The task is to find, among 13 crystals of space group P3m1, a crystal whose maximum zone-centre phonon frequency without LO shift is 263.3 cm⁻¹ to within 30.0 cm⁻¹. I run PET-OMAD-S calculations in UPET for one candidate after another. The following table lists the mean nearest-neighbour distance for every candidate, as known from earlier calculations.

| candidate | mean nearest-neighbour distance (Å) |
|---|---|
| Ag9Au5 | 2.8537 |
| Si3Sn2C3 | 2.0333 |
| TaGe2Sn | 2.5429 |
| ZrSiGeC | 2.0978 |
| Zr3Hf2VN6 | 2.2106 |
| HfSi5C6 | 1.9091 |
| ZrHf2CN2 | 2.2444 |
| Si5Sn3 | 2.4865 |
| MgSnAs2 | 2.5829 |
| GaAlAs2 | 2.4538 |
| Li2Ga2SnAs | 2.7069 |
| BeCd3TeSe3 | 2.5030 |
| Al4Ga2As3N3 | 2.0838 |

Among crystals of space group P3m1, a larger mean nearest-neighbour distance mostly goes with a lower maximum zone-centre phonon frequency without LO shift, as earlier results show. This tells me which candidate to try.

I start with Ag9Au5, whose maximum zone-centre phonon frequency without LO shift comes out as 170.1 cm⁻¹. The result lies below the target. Next I take Li2Ga2SnAs, with a smaller mean nearest-neighbour distance of 2.7069 Å, and obtain 253.2 cm⁻¹. With this crystal I have found the one with 263.3 cm⁻¹, after two runs in all.